Aim: find which of 12 films that contain gallium has an electron affinity of 2.59 eV, within 0.06 eV. The electron affinity is calculated with HSE06@PBE in GPAW, one candidate at a time. The structures used here come from a relaxation with r2SCAN. That step came first. The band gap of every candidate is known from earlier calculations:

| candidate | crystal structure | film | band gap (eV) |
|---|---|---|---|
| Al2GaB3N6(10-10) | P31m | 8.6 Å | 3.909 |
| Ga2InP3(10-10) | P6_3mc | 3.4 Å | 2.768 |
| Ga5As2P3(100) | C2 | 17.5 Å | 1.673 |
| AlGa3As2P2(010) | Cm | 7.9 Å | 1.837 |
| Li3Al2GaO6(010) | C2/m | 4.3 Å | 4.104 |
| AlGa2Sb3(11-20) | P3m1 | 4.4 Å | 1.704 |
| YGaIn2N4(010) | Cm | 3.6 Å | 2.495 |
| AlGa2As2P(010) | Imm2 | 5.9 Å | 0.941 |
| Al2Ga2AsP3(010) | Cm | 7.9 Å | 1.982 |
| GaAgSe2(110) | I-42d | 8.4 Å | 2.368 |
| Al2GaInSb2P2(010) | Cm | 4.1 Å | 2.274 |
| AlGa2P3(100) | C2 | 17.3 Å | 1.841 |

For films that contain gallium, earlier results link band gap and electron affinity. A larger band gap mostly comes with a smaller electron affinity. The choice below follows this. The search starts with AlGa2As2P(010). Result: 4.70 eV. The result is too high. Next is a crystal with a larger band gap: Li3Al2GaO6(010), with 4.104 eV. It gives 2.62 eV. This crystal meets the target. The search is complete.